PET-MAD-S 1.6+D3(BJ) calculations in UPET are used to find at which share of Ga replaced by Al the lattice parameter c of Ga5InN6 (R3) equals 15.564 Å, within 0.020 Å. The accessible settings are limited to 0, 40, 60, 80 and 100 %, and no intermediate values can be run.

The first run, at 0 %, gives 15.757 Å.

With the first run at the end of the available range and its result too high, all remaining candidates lie on one side. 40 % is tried next and gives 15.562 Å. The search is complete, since this value is within the tolerance.